For B3AsN2 (I-4m2), we search for the biaxial strain in the (001) plane that brings the minimum direct gap to 1.838 eV. A result within 0.010 eV counts as a match. The method is HSE06, and the program is VASP 6.6.1. The structures used here come from an earlier relaxation with PBEsol. Only the following settings are possible for the runs: -1.6, -0.8, 0, +0.8 and +1.6 %.

The first result, at 0 %, is 1.896 eV. This is above the target. We cannot yet tell which way to move. A second run at +1.6 % gives 2.005 eV. We draw a straight line through the last two results. It meets the target at about -0.85 %. So we run at -0.8 %, the closest available setting, and get 1.844 eV. So the target of 1.838 eV is met within the tolerance. It took three runs.